Tuning the mean nearest-neighbour distance of Zn2SeS (P-4m2) by biaxial strain in the (001) plane

The question here is which biaxial strain in the (001) plane gives Zn2SeS (P-4m2) a mean nearest-neighbour distance of 2.424 Å, within 0.001 Å, and we settled it with PBE calculations in VASP. Calculations are available only at 0, +1, +2 and +3 %, so the answer is limited to these settings.

Starting at 0 %, we obtain 2.400 Å.
Given that stretching a crystal usually moves its atoms apart, a value that is too low points toward +1 %, and the run there gave 2.408 Å.
A straight line through the last two runs reaches the target at about +3.0 %. The nearest available setting is +3 %, which gives 2.423 Å.
That is close enough to the target, 2.424 Å, and the search stops here after three runs.